# The formation energy of crystals that contain indium compared with a target value

We look for a crystal with a formation energy of -2.23 eV/atom, allowing 0.09 eV/atom, among 15 crystals that contain indium. One candidate at a time is calculated with PBEsol in CP2K 2026.2. The mean atomic mass of each candidate is already known and is listed in the table below.

| candidate | structure | mean atomic mass (u) |
|---|---|---|
| Ga4InN5 | R3m | 46 |
| AlIn3Sb2N2 | Pmm2 | 80 |
| Al8In2Sb2As3P5 | Cm | 53 |
| AlInS3 | P6_3/mmc | 48 |
| LuGa2InO6 | R3 | 53 |
| AlIn3SbAs3 | R3m | 90 |
| Al3Ga2InSb6 | Cm | 89 |
| GaInSe3 | I4/mcm | 84 |
| YIn2BiO6 | P-3m1 | 62 |
| ScGa2InO6 | R3 | 40 |
| Al2Ga2InAs5 | R3m | 68 |
| In2AsN | Cm | 80 |
| ZnIn2SiO6 | P-6m2 | 42 |
| YScIn2N4 | Imma | 52 |
| InCoTeSe | P3m1 | 95 |

Within crystals that contain indium, the formation energy has mostly been higher where the mean atomic mass is higher, according to earlier results. This rule, limited to crystals that contain indium, steers the choice of candidates.

The search starts with Ga4InN5, which gives -0.45 eV/atom. Because this is too high, we try ScGa2InO6, which has a lower mean atomic mass (40 u), and obtain -2.20 eV/atom. With this result the search is complete, and this is the crystal that was looked for.